Dependence of the minimum direct gap of CdHg3O4 (Pm) on the biaxial strain in the (010) plane and choice of a working point

We look for the biaxial strain in the (010) plane that brings the minimum direct gap of CdHg3O4 (Pm) to 0.888 eV within 0.003 eV, calculating with rVV10 in the unnamed plane-wave code. Calculations are available only at the following settings: -2, -1, 0, +1 and +2 %.

We begin at 0 %, which yields 0.960 eV. Since the result is too high and the direction of change is not yet known, a second setting, -1 %, is tested. It gives 1.025 eV.

A straight line through the last two runs reaches the target at about +1.1 %. The nearest available setting is +1 %, which gives 0.896 eV. The last step went the right way but not far enough, so the next run is at +2 %, further on. It gives 0.882 eV. Settings +1 % and +2 % are adjacent, and their results enclose the target of 0.888 eV. Both miss it by more than the tolerance. The best available choice is +2 %, which gives 0.882 eV. A straight line between the two points crosses the target near +1.6 %.